### Setting the ionisation energy of Sr3SiO (Pnma) by varying the thickness of a film with (001) faces

We determine the thickness of a film with (001) faces at which Sr3SiO (Pnma) has an ionisation energy of 2.114 eV. The tolerance is 0.040 eV. Calculations use HSE06 as implemented in the unnamed plane-wave code. Calculations are available only at 3.5, 7, 10.6 and 14.1 Å.

We start at 14.1 Å. This gives 1.877 eV.
The first run used a setting at one end of the range and gave a value that is too low. Only settings on one side remain. The next run therefore uses 10.6 Å, which gives 1.989 eV.
The last step went the right way but not far enough. We continue to 7 Å. It gives 2.101 eV.
The target, 2.114 eV, is thus met within the tolerance. In total the search took three runs.

The following table records each run in the sequence in which it was carried out.

```
thickness (Å)  ionisation energy (eV)
14.1                            1.877
10.6                            1.989
7                               2.101
```